Using PBEsol in ABINIT, we determine the pressure at which Nb (bcc) attains a volume per atom of 16.981 Å³, to within 0.060 Å³. We compute this quantity only at 0, 4, 8 and 12 GPa.

At 0 GPa, the calculation yields 17.494 Å³.

So far the value is too high. The known trend that pressure lowers the volume per atom points toward 4 GPa, and the run there produces 17.134 Å³.

Since the step points in the right direction but is too small, the next run is at 12 GPa. It yields 16.513 Å³.

We place the next run at 8 GPa, between 4 GPa and 12 GPa, whose results bracket the target, and obtain 16.810 Å³.

Between 4 GPa and 8 GPa, two adjacent settings, the result passes through the target of 16.981 Å³ without either run landing within the tolerance. The better of the two is 4 GPa, at 17.134 Å³. A linear estimate puts the crossing at roughly 5.9 GPa.

We summarize all of these runs below, in the order in which they were made.

<table>
<tr><th>pressure (GPa)</th><th>volume per atom (Å³)</th></tr>
<tr><td>0</td><td>17.494</td></tr>
<tr><td>4</td><td>17.134</td></tr>
<tr><td>12</td><td>16.513</td></tr>
<tr><td>8</td><td>16.810</td></tr>
</table>